We want a crystal with a formation energy of -0.846 eV/atom, give or take 0.100 eV/atom, from a set of 13 crystals that contain zirconium. Each candidate gets its own PBE calculation in ABINIT.

Earlier calculations give the mean nearest-neighbour distance for each candidate:

```
candidate       structure  mean nearest-neighbour distance (Å)
ZrNF         half-Heusler                                 2.25
Zr3Ti3In2C2          P4mm                                 2.36
Zr5SiN8              R-3m                                 2.06
NaZrTiBiO6             Cm                                 1.98
Zr3HfO8             P-4m2                                 2.08
ZrTi3C4             Pm-3m                                 2.22
Sr2ZrTiO6          P4/mcc                                 2.13
ZrTiPb2O6            Pmm2                                 2.04
ZrIn3N4             Pm-3m                                 2.37
CaZrP2               R-3m                                 2.72
ZrAlIn2BO6            R3m                                 1.82
Zr4AlC3          P6_3/mmc                                 2.39
ZrTiO4           I4_1/amd                                 1.86
```

In earlier results for crystals that contain zirconium, the formation energy was mostly higher where the mean nearest-neighbour distance was larger. This helps decide which candidate to try. Candidate one is Zr5SiN8, which gives -1.271 eV/atom. Since the result is too low, we turn to ZrTi3C4, which has a larger mean nearest-neighbour distance (2.22 Å). It gives -0.836 eV/atom. That fits the target of -0.846 eV/atom. The crystal is found after two runs.